Searching among crystals of space group Pca2_1 for a set value of band gap

The goal is to find, among 8 crystals of space group Pca2_1, a crystal with a band gap of 1.238 eV. A deviation of 0.050 eV is accepted. The band gap of each candidate is computed separately with r2SCAN in VASP 6.6.1.

The table below gives the volume per atom of each candidate, taken from earlier calculations.

```json
[
  {"candidate": "ZrS2", "volume per atom (Å³)": 20.20},
  {"candidate": "BeSiN2", "volume per atom (Å³)": 8.57},
  {"candidate": "PdPtTe4", "volume per atom (Å³)": 24.56},
  {"candidate": "ZrSe2", "volume per atom (Å³)": 23.36},
  {"candidate": "HfSe2", "volume per atom (Å³)": 22.77},
  {"candidate": "CoAsS", "volume per atom (Å³)": 14.30},
  {"candidate": "TiSe2", "volume per atom (Å³)": 20.48},
  {"candidate": "HfS2", "volume per atom (Å³)": 19.63}
]
```

For crystals of space group Pca2_1, earlier results link the volume per atom and the band gap. Where the volume per atom is larger, the band gap is mostly smaller. This guides the selection.

1. The calculation for HfS2 comes first. It yields 1.488 eV.
2. The target is lower than this result. A candidate with a larger volume per atom is therefore chosen. TiSe2, at 20.48 Å³, gives 0.311 eV.
3. The target is higher than this result. A candidate with a smaller volume per atom is therefore chosen. ZrS2, at 20.20 Å³, gives 1.264 eV.

This matches the target of 1.238 eV within the tolerance. It is the crystal that was sought.